Below, the strain along [111] under uniaxial stress is varied for Cs2SnI6 (Fm-3m) until its mean nearest-neighbour distance lies within 0.001 Å of 3.207 Å. The calculations were done in UPET 0.3.1 with PET-OMat-S. Results can be looked up for the settings -2.25, -1.5, -0.75 and 0 %, but not for any intermediate setting.

The first run, at -2.25 %, gives 3.197 Å. We know that stretching a crystal usually moves its atoms apart. With the value too low, the next run uses -0.75 % and gives 3.207 Å. This meets the target within the tolerance. In total the search took two runs.